Finding the biaxial strain in the (001) plane that gives TaAlO4 (I4_1md) a target minimum direct gap

The question here is at which biaxial strain in the (001) plane the minimum direct gap of TaAlO4 (I4_1md) reaches 5.048 eV, within 0.010 eV. We answer it with GLLB-SC calculations in GPAW. Before these calculations, the crystal structures had been relaxed with PBE. You can choose from -1.5, 0, +1.5 and +3 %. Other settings cannot be run.

To begin, we calculate at 0 %. The result is 5.116 eV. We are above the target, but one run does not give us a slope. At -1.5 %, the next run gives 5.044 eV. This is within the tolerance of the target, so the search stops here.